Tuning the lattice parameter a of SnPbTeSe (R3m) by pressure

Calculations with PET-OMAD-S in UPET were used to determine the pressure for which SnPbTeSe (R3m) reaches a lattice parameter a of 4.295 Å, within 0.004 Å. Calculations are available only at 0, 1, 2 and 3 GPa, so the answer is limited to these settings.

At 0 GPa, the starting point, the result is 4.377 Å. So far the result is too high. Because pressure usually shortens the lattice parameters, the search continued with 2 GPa and obtained 4.320 Å. The last two runs, joined by a straight line, suggest roughly 2.9 GPa, and the nearest setting we could use, 3 GPa, yields 4.295 Å. At 3 GPa we obtain 4.295 Å, close enough to 4.295 Å, and the search is complete after three runs.